## On the pressure required for a given band gap of Ca2ZnCl2O2 (I4/mmm)

The task is to find the pressure at which the band gap of Ca2ZnCl2O2 (I4/mmm) reaches 2.032 eV, within 0.009 eV. This is answered by calculations with PBEsol+D3 in SIESTA. Only the settings 0, 5, 10 and 15 GPa are available for the runs.

Starting at 0 GPa, the calculation gives 2.101 eV.

The first run, at the extreme setting, gave a value that was too high, which leaves only one direction open. The run at 10 GPa comes next and yields 1.982 eV.

A linear estimate from the last two results places the target at about 5.8 GPa. The closest setting available, 5 GPa, gives 2.038 eV.

This result is acceptable within the tolerance, which ends the search.